The question was at which biaxial strain in the (0001) plane the density of TiNb2MoN4 (P-3m1) reached 8.042 g/cm³, within 0.009 g/cm³. I answered it with calculations using PBEsol in VASP. The calculations could only be run at -1.5, -1, -0.5 and 0 %.

The first run, at 0 %, gave 7.863 g/cm³. Since stretching a crystal usually lowers its density and the current value was too low, the next run went to −1 %. That run gave 7.985 g/cm³. Drawing a straight line through the last two results put the target at roughly −1.47 %, so I ran the closest available setting, −1.5 %. It gave 8.047 g/cm³. With that run inside the tolerance, the search was complete after three runs.